Of 9 crystals that contain germanium, I want the one whose formation energy is -0.13 eV/atom, within 0.03 eV/atom. Calculations with vdW-DF-C09 in SIESTA are done for one candidate at a time.

Below, the candidates are listed with their volume per atom, taken from earlier calculations.

| candidate | volume per atom (Å³) |
|---|---|
| Ti4Si3Ge (R3) | 15.3 |
| Si2GeSn5 (Cm) | 30.0 |
| CdGe2SnO7 (C2) | 13.1 |
| ZnCu2GeTe2Se2 (P1) | 24.9 |
| BaZrAl4Ge4 (P2/m) | 21.6 |
| LaNi2Ge2 (I4/mmm) | 17.1 |
| GeBiSbSe4 (I-4m2) | 27.2 |
| HgGe4S5 (I4/mmm) | 19.9 |
| Si3Ge5 (R3m) | 22.3 |

For crystals that contain germanium, earlier results suggest that a larger volume per atom mostly goes with a higher formation energy, and the choice of candidates follows this.

The calculation for HgGe4S5, the first candidate, gives -0.55 eV/atom. Too low, so I pick ZnCu2GeTe2Se2, whose volume per atom is larger at 24.9 Å³. Its result is -0.12 eV/atom. The search is complete after two runs, since this crystal is the one that was looked for.